Which of 9 crystals of four elements has a mean nearest-neighbour distance of 1.936 Å, within 0.030 Å? To answer this, the mean nearest-neighbour distance is calculated for one candidate at a time with MACE-MPA-0 in MACE. The mean atomic mass of each candidate is already known and is listed below.

| candidate | structure | mean atomic mass (u) |
|---|---|---|
| TiTaAlC | P6_3mc | 66.95 |
| NaHgAs3O6 | R3 | 49.49 |
| Zr2HfSiO8 | C222 | 43.08 |
| ZnCd4Se2S3 | R3m | 76.91 |
| MnFe2Ni5Pd4 | Pmm2 | 73.81 |
| SiGeC2O8 | P1 | 21.06 |
| AlGaIn2O6 | P-6m2 | 42.23 |
| CsRbCl2O6 | R3m | 38.53 |
| Zr3Ta3Mo2Si4 | Amm2 | 93.40 |

For crystals of four elements, previous results indicate that the mean atomic mass and the mean nearest-neighbour distance tend to rise together, a higher mean atomic mass mostly accompanying a larger mean nearest-neighbour distance. The next candidate is chosen with this in mind.

The first calculation, for CsRbCl2O6, yields 1.835 Å.

This is too low, so the next candidate has a higher mean atomic mass: Zr2HfSiO8, with 43.08 u. It gives 1.936 Å.

The target is reached with Zr2HfSiO8, at 1.936 Å.